The question was which of 10 films with (010) faces had an ionisation energy of 5.045 eV, within 0.080 eV. The ionisation energy was calculated with PBEsol in VASP 6.6.1, one candidate at a time.

Previous calculations supplied the band gap of all candidates, which are set out in the following table.

| candidate | crystal structure | film | band gap (eV) |
|---|---|---|---|
| In2CuAuO4(010) | C2/m | 6.6 Å | 0.2 |
| HfTiO4(010) | P2_12_12 | 10.2 Å | 2.9 |
| Y2O3(010) | Pccn | 6.1 Å | 2.7 |
| ScIn2Cu3O6(010) | C2/m | 4.9 Å | 0.8 |
| Al3AsPN(010) | Imm2 | 7.4 Å | 0.7 |
| Ga3As2P(010) | Imm2 | 5.9 Å | 0.3 |
| InTe(010) | C2/m | 8.8 Å | 0.5 |
| NbAlO4(010) | Pnc2 | 6.9 Å | 2.8 |
| In6Sb2AsP3(010) | Cm | 13.0 Å | 0.6 |
| AlGa2As2P(010) | Imm2 | 4.0 Å | 1.6 |

In choosing among the candidates, use was made of earlier results for films with (010) faces: those with a larger band gap had mostly shown a higher ionisation energy. For NbAlO4(010), the first candidate, the ionisation energy was 7.571 eV. The result exceeded the target, and a candidate with a smaller band gap was chosen, In2CuAuO4(010) at 0.2 eV. This gave 4.766 eV. By a linear estimate through the last two results, the target lay at a band gap of about 0.5 eV. Of those not yet calculated, InTe(010), at 0.5 eV, came closest. It gave 4.998 eV. This result met the target of 5.045 eV within the tolerance, so the crystal sought had been identified after three runs.